## Adjusting the band gap of Al2GaN3 (P3m1) by varying the biaxial strain in the (0001) plane

For Al2GaN3 (P3m1), the biaxial strain in the (0001) plane is to be found at which the band gap comes to 2.909 eV ± 0.010 eV. Each setting is calculated with PBEsol in VASP 6.6.1. Calculations are available only at the following settings: -3, -2, -1 and 0 %.

Run 1 is made at 0 %. It gives 2.953 eV. The value obtained at the extreme setting used first is too high. This leaves only the settings on one side to be examined, beginning with -1 %, for which the calculation gives 2.903 eV. The deviation from the target is now within the tolerance. The search therefore ends after two runs. An exact value of 2.909 eV would, by interpolation, lie at about -0.88 %.